**Tuning the ionisation energy of AlP (wurtzite) by thickness of a film with (10-10) faces**

Target: an ionisation energy of 6.183 eV for AlP (wurtzite), within 0.005 eV. Calculations with HSE06 in the unnamed plane-wave code search over thickness of a film with (10-10) faces. Structural relaxation used a different method, r2SCAN. Runs can be made at 6.7, 10, 13.4 and 16.7 Å and at no other settings.

The first run, at 6.7 Å, gives 6.255 eV.

The first run used the extreme setting and gave a value that is too high, so only settings on one side remain. The next is 13.4 Å, which gives 6.160 eV.

One side of the target is at 6.7 Å, the other at 13.4 Å. The run at 10 Å, between them, gives 6.183 eV.

That meets the target of 6.183 eV within tolerance. The search stops here, after three runs.